This section searches 9 crystals of space group Pnma for a band gap of 1.117 eV, with a tolerance of 0.090 eV. Each candidate is calculated in turn with PBEsol+D3 using GPAW. The structures were taken from an earlier relaxation with HSE06+D3. The mean atomic mass of each candidate is already known and is listed below.

| candidate | mean atomic mass (u) |
|---|---|
| HgS | 116 |
| CO2 | 15 |
| HgSe | 140 |
| Sb2Se3 | 96 |
| CS2 | 25 |
| Se2C | 57 |
| Te2C | 89 |
| HgO | 108 |
| TeH4CN2 | 21 |

Among crystals of space group Pnma, a higher mean atomic mass mostly goes with a smaller value of band gap, according to earlier results. The search makes use of this.

The first candidate is Se2C, with a band gap of 2.517 eV. The result lies above the target. The search therefore moves to Sb2Se3, whose mean atomic mass is higher at 96 u, and obtains 0.845 eV. A straight line through the last two results places the target at a mean atomic mass of about 90 u. Of the remaining candidates, Te2C comes closest with 89 u, and it gives 1.165 eV. The crystal therefore meets the requirement, and no further candidate is examined.